Biaxial strain in the (0001) plane needed for a chosen density in ScGa2InO6 (R3)

This search finds the biaxial strain in the (0001) plane for which the density of ScGa2InO6 (R3) equals 6.079 g/cm³ within 0.010 g/cm³. Calculations: r2SCAN, VASP 6.6.1. Calculations exist for -1.5, -0.75, 0, +0.75 and +1.5 % and for no other settings.

Starting at 0 % yields 6.032 g/cm³. The current value is too low, and stretching a crystal usually lowers its density. We therefore try −0.75 % and get 6.081 g/cm³. This is within the tolerance, so the search ends.